Which biaxial strain in the (100) plane gives CrAl2FeGe2 (P-4m2) a mean nearest-neighbour distance of 2.540 Å, within 0.001 Å? Runs with PET-OMat-S in UPET are carried out until this is settled. Each run must use one of the following settings: 0, +1, +2 and +3 %.

We begin at +2 % and obtain 2.546 Å. The value obtained so far is too high. Since stretching a crystal usually moves its atoms apart, the next run uses 0 %, which gives 2.532 Å. The last two runs suggest, by a linear estimate, a setting of about +1.1 %. The closest one available is +1 %, and it yields 2.541 Å. With this value the target of 2.540 Å is met within the tolerance, and the search is finished.